The aim of this search is to identify, among 10 indium-doped crystals that contain tellurium, one whose substitution energy equals 0.9 eV to within 0.1 eV. Each candidate was calculated individually with VASP at the PBEsol level.

The table below gives the change in volume per atom of each candidate, taken from earlier calculations.

| candidate | crystal structure | defect | change in volume (%) |
|---|---|---|---|
| CdSiTeC | R3m | In-doped, cell of 28 atoms | 0.130 |
| Cd4TeSe3 | P3m1 | In-doped, cell of 32 atoms | 1.073 |
| MgPb2Te2Se | P3m1 | In-doped, cell of 24 atoms | -0.994 |
| TlMo3Te3 | P6_3/m | In-doped, cell of 28 atoms | -0.477 |
| Sn4TeS7 | R3m | In-doped, cell of 24 atoms | -0.814 |
| Ge2Sb2Te5 | Cm | In-doped, cell of 36 atoms | 0.116 |
| ZnCdTe2 | P3m1 | In-doped, cell of 32 atoms | 1.083 |
| NaLiGeTeO6 | R3 | In-doped, cell of 40 atoms | 3.026 |
| Mg2Cd3Te5 | R3m | In-doped, cell of 30 atoms | 1.450 |
| Hg2TeS | R3m | In-doped, cell of 28 atoms | 0.755 |

Previous results for indium-doped crystals that contain tellurium show a general tendency for the substitution energy to be higher when the change in volume per atom is larger, and candidates were chosen with this in mind. The first candidate is In-doped CdSiTeC, for which the substitution energy comes out at -0.7 eV. Being below the target, this result points to a larger change in volume per atom. In-doped Mg2Cd3Te5, with 1.450 %, was therefore calculated next and gives 1.8 eV. Joining the last two points by a straight line suggests a change in volume per atom of roughly 0.975 %. We therefore calculated In-doped Cd4TeSe3 (1.073 %), the closest of those left, obtaining 0.7 eV. A straight line through the last two results puts the target at a change in volume per atom of about 1.142 %. Of the remaining candidates, In-doped ZnCdTe2 comes closest (1.083 %), and it gives 0.9 eV. The search thus ends with this crystal, whose value agrees with the target of 0.9 eV within the tolerance.